# Crystals with the rock-salt structure that contain chlorine: selection by density

The aim was to find which of 9 crystals with the rock-salt structure that contain chlorine had a density of 3.156 g/cm³, within 0.100 g/cm³. The density was calculated with PET-OMat-S in UPET for one candidate at a time. The candidates are listed below together with their mean atomic mass, which was known in advance.

| candidate | mean atomic mass (u) |
|---|---|
| CsCl | 84 |
| RbCl | 60 |
| VCl | 43 |
| AgCl | 72 |
| KCl | 37 |
| LiCl | 21 |
| TlCl | 120 |
| InCl | 75 |
| NaCl | 29 |

Earlier results for crystals with the rock-salt structure that contain chlorine showed that those with a higher mean atomic mass mostly had a higher density, and this guided the choice of candidates.

1. The first candidate was NaCl, whose density came out as 2.102 g/cm³.
2. To raise the result, a candidate with a higher mean atomic mass was selected, namely RbCl (60 u). It gave 2.667 g/cm³.
3. A straight line through the last two results put the target at a mean atomic mass of about 87 u. Of the candidates left, CsCl came nearest, at 84 u, and it gave 3.149 g/cm³.

With this result the search was complete, as the crystal met the target.